The search looks among 11 crystals of space group I-4m2 that contain oxygen for one with a volume per atom of 13.457 Å³, within 0.100 Å³. Each candidate is calculated in turn with PBEsol in VASP 6.6.1.

The table lists the candidates with their known mean atomic mass.

| candidate | mean atomic mass (u) |
|---|---|
| LaTaSi2O8 | 42.0 |
| ZrSi2SnO8 | 32.8 |
| ErNbO4 | 54.0 |
| LiCr4BiO8 | 39.4 |
| HfSi2SnO8 | 40.1 |
| Lu2VPO8 | 46.7 |
| TiSi2SnO8 | 29.2 |
| LaLuV2O8 | 45.3 |
| Sc3Ti2N3O4 | 28.1 |
| TaFeO4 | 50.1 |
| La2Ti3NiO10 | 40.0 |

Among crystals of space group I-4m2 that contain oxygen, a higher mean atomic mass mostly goes with a larger volume per atom, according to earlier results. The search made use of this.

First, Lu2VPO8 is tried. It gives a volume per atom of 12.105 Å³.

The value is too low. The search moves to a higher mean atomic mass. ErNbO4, with 54.0 u, gives 14.387 Å³.

A straight line through the two latest results points to a mean atomic mass near 51.0 u. TaFeO4 has a mean atomic mass of 50.1 u, the closest among those left. The result is 12.200 Å³.

Of the values computed in three runs, the one for ErNbO4 (14.387 Å³) came closest. By those results and the search rule, the wanted crystal should have a mean atomic mass between 50.1 u and 54.0 u. No untried candidate falls there, so the search ends without a result.